The aim is to find the biaxial strain in the (001) plane that brings the density of BiSbTe3 (Pmc2_1) to 7.30 g/cm³, to within 0.01 g/cm³. Calculations use PBE+D3(BJ) in VASP 6.6.1. We can run at -0.8, 0, +0.8 and +1.6 % only.

At +1.6 %, the first result is 7.19 g/cm³. The value so far is too low. Since stretching a crystal usually lowers its density, the next run uses +0.8 %, which gives 7.25 g/cm³. The linear estimate from the last two runs is about +0.13 %. At 0 %, the nearest setting available, the result is 7.30 g/cm³. That is close enough to the target of 7.30 g/cm³, and the search stops here.